Setting the lattice parameter a of BiSbTe3 (P3m1) through the pressure

The aim here is to find the pressure at which BiSbTe3 (P3m1) has a lattice parameter a of 4.3102 Å, within 0.0020 Å, using r2SCAN+D3(BJ) calculations in VASP 6.6.1. Only the settings 0, 0.5, 1 and 2 GPa are available for runs in this workflow.

Starting at 0 GPa gives a value of 4.3369 Å. Because pressure usually shortens the lattice parameters and the current value is too high, the workflow selects 0.5 GPa as the next setting. It returns 4.3239 Å.

The last two runs, joined by a straight line, point to about 1.03 GPa. Running at the nearest available setting, 1 GPa, gives 4.3115 Å. This lies within the tolerance, so the search ends.

The table below lists every run described above, in the order in which it was carried out.

```
pressure (GPa)   a (Å)
0               4.3369
0.5             4.3239
1               4.3115
```